The biaxial strain in the (001) plane is sought at which ScAl2GaN4 (Pm) has a density of 3.891 g/cm³, within 0.008 g/cm³, using calculations with PBE in VASP. Calculations are available only at -1.6, -0.8, 0, +0.8 and +1.6 %.

A first calculation at 0 % gives 3.925 g/cm³. It is known that stretching a crystal usually lowers its density. As the current value is too high, the next run uses +1.6 % and gives 3.850 g/cm³.

Drawn through the last two runs, a straight line meets the target at about +0.73 %. The next run is at +0.8 %, the nearest setting, and gives 3.888 g/cm³. This is close enough to the target, and three runs suffice.